# The pressure at which LiCl (rock salt) reaches the wanted mean nearest-neighbour distance

I looked for the pressure at which LiCl (rock salt) has a mean nearest-neighbour distance of 2.4629 Å, within 0.0080 Å. The runs used r2SCAN+D3(BJ) in GPAW. Keep in mind that the settings are limited to 0, 2.5, 5 and 7.5 GPa.

The starting point was 0 GPa, which gave 2.5345 Å.

We are too high at this point. It is known that pressure usually brings the atoms closer together. That points to 5 GPa, which gives 2.4485 Å.

0 GPa and 5 GPa give results on either side of the target. So I went to 2.5 GPa in between, which gave 2.4866 Å.

2.5 GPa and 5 GPa are neighbours among the settings. The target of 2.4629 Å lies between their results, but neither is within the tolerance. The closest is 5 GPa, with 2.4485 Å. A straight line between the two reaches the target at about 4.1 GPa.